This search determines the biaxial strain in the (100) plane that gives SiH9C3Cl (P2_1/m) a volume per atom of 11.4 Å³ within 0.1 Å³. Each run is a PET-OMat-S+D3(BJ) calculation in UPET. The available settings are limited to 0, +1, +2 and +3 %.

At 0 %, the first calculation gives 10.9 Å³. The next run uses +2 % and gives 11.2 Å³. It was chosen because the value so far is too low and stretching a crystal usually gives it more volume. From a straight line through the two latest points, the target lies at about +3.3 %. At +3 %, the nearest setting, the result is 11.4 Å³. This is within the tolerance, and the search ends here.